For Si7Ge3 (Cm), the aim is a minimum direct gap of 1.116 eV, within 0.010 eV. The strain along [010] under uniaxial stress is varied, and each setting is calculated with HSE06@PBE in GPAW. The atomic positions and cell shapes had been optimised with PBE in advance. No settings other than -2.4, -1.6, -0.8 and 0 % can be run.

Starting at 0 %, the calculation returns 1.386 eV.

The first run used an extreme setting, and its value was too high. Only settings on one side therefore remain. The next run uses -0.8 %. It gives 1.337 eV.

The value moved toward the target but did not reach it. A run further along, at -2.4 %, gives 1.116 eV.

The result lies within the tolerance. The setting -2.4 % gives 1.116 eV, which meets the target of 1.116 eV. In all, three runs were needed.